For Ga5InSbAs5 (P3m1), which biaxial strain in the (0001) plane brings the density to 5.298 g/cm³, give or take 0.010 g/cm³? We find out by running PET-MAD-S 1.6+D3(BJ) in UPET. In this set of calculations, runs are possible at -1, 0, +1 and +2 % and nowhere in between.

At +1 %, the first result is 5.374 g/cm³. So far the result is too high. We know that stretching a crystal usually lowers its density. That points us to +2 %, and this run gives 5.293 g/cm³. So +2 % does it, with 5.293 g/cm³. That took two runs.